**Matching a target density within crystals that contain tin**

Which of 14 crystals that contain tin has a density of 5.022 g/cm³, within 0.300 g/cm³? You calculate the density for one candidate at a time with PET-OMAD-S in UPET 0.3.1. For each candidate you already know the mean atomic mass, as listed here.

| candidate | mean atomic mass (u) |
|---|---|
| SiGeSn4P8 (Pm) | 58.8 |
| Si5Ge2Sn (Cm) | 50.5 |
| HgSnSe2 (P4/mmm) | 119.3 |
| SiGeSn (C2/m) | 73.1 |
| TiSn3Te2Se2S4 (C2/m) | 78.8 |
| CdSnPbSe3 (P3m1) | 112.5 |
| Cu2HgSnSeS3 (Cm) | 77.7 |
| GeSn (wurtzite) | 95.7 |
| Si2GeSn (Pmma) | 61.9 |
| RhSn (P2_13) | 110.8 |
| TiGeSnC (P3m1) | 62.8 |
| GeSnSeS (R3m) | 75.6 |
| CuPtSn2 (Pnnm) | 124.0 |
| CsRbSnI3Br3 (C2) | 106.4 |

Earlier results for crystals that contain tin show that a higher mean atomic mass mostly goes with a higher density. We use this to choose the next candidate. Si2GeSn comes first, with a density of 4.312 g/cm³. The result lies below the target. You move to a higher mean atomic mass and pick SiGeSn (73.1 u), which yields 4.816 g/cm³. The value is close enough to 5.022 g/cm³, so this crystal is the answer.